Picking out a crystal with the right density from crystals that contain iridium

Here we search among 12 crystals that contain iridium for a density of 8.0 g/cm³. A result within 0.2 g/cm³ counts as a match. We calculate the candidates one after another with rMS-RPBEl in VASP. Before we start, it helps to look at the known mean atomic mass of each candidate, listed below.

| candidate | structure | mean atomic mass (u) |
|---|---|---|
| GaIrO4 | I4_1md | 54 |
| ZrTiIrMo | F-43m | 107 |
| RhIrMo6 | P-4m2 | 109 |
| TiTaIrMo | F-43m | 129 |
| TiVIrMo | F-43m | 97 |
| InIrO4 | I4_1md | 62 |
| TaIr | P4/mmm | 187 |
| TiIrWMo | F-43m | 130 |
| LiCoIrSi | F-43m | 72 |
| AlIrO4 | I4_1md | 47 |
| IrSi | CsCl type | 110 |
| RhIrMo6 | Pm-3 | 109 |

When we choose among the candidates, a pattern from earlier results helps. In crystals that contain iridium, those with a higher mean atomic mass mostly also have a higher density.

1. The first candidate is TiVIrMo. Its density comes out as 11.1 g/cm³.
2. Since the value exceeds the target, the next candidate should have a lower mean atomic mass. The calculation for InIrO4, whose mean atomic mass is 62 u, gives 8.5 g/cm³.
3. A linear estimate from the last two results suggests a mean atomic mass of about 55 u. Among the crystals still left, GaIrO4 is nearest, at 54 u. Its result is 8.5 g/cm³.
4. The result is above the target. Moving to a lower mean atomic mass leads to AlIrO4, whose mean atomic mass is 47 u. The calculation gives 7.9 g/cm³.

Because this result is within the tolerance, this crystal is the one we were looking for.